Here we search for the share of O replaced by F that gives Mg4TiSiO8 (P3m1) a lattice parameter c of 4.9702 Å, within 0.0040 Å, using PBEsol in VASP 6.6.1. Keep in mind that runs can be done at 0, 4.17, 6.25 and 12.5 % and nowhere in between.

The search begins at 4.17 %, which gives 4.9566 Å. Too low. To learn which way to move, we run a second time at 0 % and get 4.9261 Å. A linear estimate from the last two runs points to about 6.0 %, so we run at 6.25 %, the closest setting, and get 4.9675 Å. That is close enough to 4.9702 Å, so we stop.